At which strain along [010] under uniaxial stress does the transverse strain of Ti4CN3 (Cmmm) reach -0.15 %, within 0.03 %? Calculations with r2SCAN in VASP answer this. No settings other than -1.6, -0.8, +0.8 and +1.6 % are available for runs.

Starting at -0.8 % gives 0.16 %. So far the result is too high, and because a crystal that is stretched in one direction usually shrinks across it, the search moves to +0.8 %: -0.15 %. That is close enough to the target, so the search stops here.